Calculations with HSE06@PBE in GPAW were run to find the thickness of a hydrogen-capped film with (010) faces that brings the minimum direct gap of Si7Ge (Cmm2) to 2.52 eV, within 0.07 eV. Structural relaxation preceded the calculations and was done with PBE. For this search, the permitted settings are 4.7, 9.5, 14.2 and 19 Å and no others.

At 9.5 Å, the first run gives 1.65 eV. With the value below the target and only one run so far, a second run at 14.2 Å is needed. It yields 1.34 eV.

As the last step led away from the target, 4.7 Å is tried next, giving 2.54 eV. Since the result falls within the tolerance of the target, the search ends.